**Locating a prescribed maximum zone-centre phonon frequency without LO shift within a set of crystals of space group P-4m2**

Among 10 crystals of space group P-4m2, the aim is to find one with a maximum zone-centre phonon frequency without LO shift of 368.5 cm⁻¹, within 20.0 cm⁻¹. The maximum zone-centre phonon frequency without LO shift is calculated with AM05 in VASP, one candidate at a time. The starting point is the volume per atom of each candidate, taken from earlier calculations. The table lists them.

```
candidate   volume per atom (Å³)
Ga3CuP2S2                  19.28
Ga3CuP2Te2                 23.37
GaInAs2                    25.53
Ga2SbAs                    25.70
Ti2Pt2SiGe                 16.89
YNbO4                      11.30
HfSnC2                     15.93
Ga3CuP2Se2                 20.88
ZrHfO4                     10.96
HfSiC2                     12.90
```

Among crystals of space group P-4m2, a larger volume per atom mostly goes with a smaller value of the maximum zone-centre phonon frequency without LO shift, according to earlier results. The search uses this relation. The calculation begins with ZrHfO4 and yields 654.5 cm⁻¹. The result is above the target. Moving to a larger volume per atom leads to Ga3CuP2S2, whose volume per atom is 19.28 Å³. The calculation gives 381.7 cm⁻¹. This crystal meets the target of 368.5 cm⁻¹ within the tolerance. Two runs were needed in total.